The aim is to find the biaxial strain in the (0001) plane at which the density of Co3Ir (P-6m2) reaches 12.843 g/cm³, to within 0.040 g/cm³. Calculations with PBEsol in VASP 6.6.1 are used for this. Only the following settings can be calculated: -2, -1, 0, +1 and +2 %.

First run: 13.201 g/cm³ at 0 %.
+1 % is chosen next because the value is too high and stretching a crystal usually lowers its density. It gives 13.028 g/cm³.
A linear estimate from the last two runs puts the target near +2.1 %. The closest setting available, +2 %, gives 12.863 g/cm³.
The result is close enough to the target, and no further runs are needed.

Each run mentioned above appears in the following table, earliest first.

```
strain (%)  density (g/cm³)
0                    13.201
1                    13.028
2                    12.863
```